The density of HfN (rock salt) and the biaxial strain in the (001) plane needed to hit the target

The question was what biaxial strain in the (001) plane brings the density of HfN (rock salt) to 14.056 g/cm³, give or take 0.030 g/cm³. I searched for the answer with PBEsol in Quantum ESPRESSO. I can't choose the setting freely. The runs can be done at 0, +1, +2 and +3 % and at no other values.

At +3 %, the first result was 13.392 g/cm³. The value so far was too low. Since stretching a crystal usually lowers its density, I knew which side to go to, and the next run at +1 % gave 13.835 g/cm³. Following a straight line through the last two results, I expected the target near 0.0 %. So I tried 0 %, the nearest setting, and got 14.060 g/cm³. Close enough to the target, so I stopped here.